### Selecting a crystal from crystals of three elements by its maximum atomic spin moment

Which of 13 crystals of three elements has a maximum atomic spin moment of 1.7 μB, to within 0.1 μB? To answer this, the maximum atomic spin moment is calculated candidate by candidate with RPBE, using VASP. The starting point is the density of states near the Fermi level of the candidates, taken from earlier calculations and given in the following table.

\begin{tabular}{lrr}
\hline
candidate & structure & DOS within 0.2 eV of the Fermi level (states/eV per atom) \\
\hline
AlCu2Mo & F-43m & 0.75 \\
VWO4 & Cmmm & 0.40 \\
FeNi2Rh & P3m1 & 1.46 \\
TaCrN2 & Pmm2 & 0.46 \\
Cr2GaCo & Heusler & 1.22 \\
Co2SiGe & Pmn2\_1 & 0.48 \\
Co3InN & Pm-3m & 0.56 \\
FeNi4Ru3 & R-3m & 1.44 \\
CrFeB2 & Pmc2\_1 & 0.76 \\
Fe2Co3Pd3 & P-4m2 & 0.78 \\
Fe2Co3Pt3 & P-4m2 & 0.81 \\
FeNi2Pt & P3m1 & 1.22 \\
MnFeB2 & Pmc2\_1 & 0.51 \\
\hline
\end{tabular}

The choice of candidate follows a trend seen in earlier results for crystals of three elements: where the density of states near the Fermi level is higher, the maximum atomic spin moment is mostly larger as well. The search starts with Co2SiGe, whose maximum atomic spin moment is calculated to be 0.4 μB. The result is below the target, so we continue with Fe2Co3Pt3, a candidate with a higher density of states near the Fermi level (0.81 states/eV per atom), and obtain 3.1 μB. By a straight line through the last two results, the target lies near a density of states near the Fermi level of 0.64 states/eV per atom. Co3InN comes closest among the rest (0.56 states/eV per atom) and gives 1.0 μB. The straight line through the last two results hits the target near 0.64 states/eV per atom in density of states near the Fermi level. Of the crystals left, AlCu2Mo is nearest, with 0.75 states/eV per atom. It comes out at 1.3 μB. Because the last result is too low, we move to Fe2Co3Pd3, whose density of states near the Fermi level of 0.78 states/eV per atom is higher. The calculation yields 3.1 μB. This is too high, so the next candidate should have a lower density of states near the Fermi level. We choose CrFeB2, whose density of states near the Fermi level is 0.76 states/eV per atom, and obtain 1.7 μB. The crystal therefore matches the target within the tolerance and is the one the search was looking for.